This search runs through 11 crystals that contain arsenic to find an effective hole mass of 0.349 mₑ, allowing 0.007 mₑ. Calculations with rSCAN in GPAW are done for one crystal at a time. The structures used here are those obtained by relaxation with PBEsol. The minimum direct gap of each candidate is known from earlier calculations and is listed below.

```
candidate  structure  minimum direct gap (eV)
Al4SbAs2P         Cm                    1.306
In8AsP7           Cm                    0.894
AlGaInAs3       Imm2                    0.973
AlGa2AsP2       P3m1                    1.967
AlGa2As2P      I-4m2                    1.819
Sb3AsS3          R3m                    2.075
AlGaSbAs        P3m1                    0.704
ScGaAs2         P3m1                    1.290
AlInAs2        P-4m2                    1.184
Al8AsP7           Cm                    0.902
AlBSbAs          R3m                    1.444
```

Among crystals that contain arsenic, a larger minimum direct gap has mostly gone with a larger effective hole mass in earlier results. The choice of candidates follows this.

The search starts with AlGa2As2P, which gives 0.205 mₑ.

This is too low, so a crystal with a larger minimum direct gap is next: Sb3AsS3, with 2.075 eV. It gives 1.085 mₑ.

A straight line through the last two results puts the target at a minimum direct gap of about 1.861 eV. Of the remaining candidates, AlGa2AsP2 is nearest, with 1.967 eV. It gives 0.255 mₑ.

No crystal was found. The minimum direct gap sought lies between 1.967 eV and 2.075 eV, according to the results obtained and the rule that directed the search. There is no untried candidate within these bounds. Of the crystals computed in three runs, AlGa2AsP2 came closest, with 0.255 mₑ.